At which biaxial strain in the (001) plane does Sr2SnO4 (I4/mmm) have a volume per atom of 15.178 Å³? Tolerance 0.030 Å³. Runs use PBE in Quantum ESPRESSO. The available settings are -1.5, -0.75, 0, +0.75 and +1.5 %. Nothing in between can be run.

Started at -1.5 %. Result: 15.034 Å³. -0.75 % is next, because stretching a crystal usually gives it more volume and the value so far is too low. It gives 15.188 Å³. This is within the tolerance of the target. The search ends.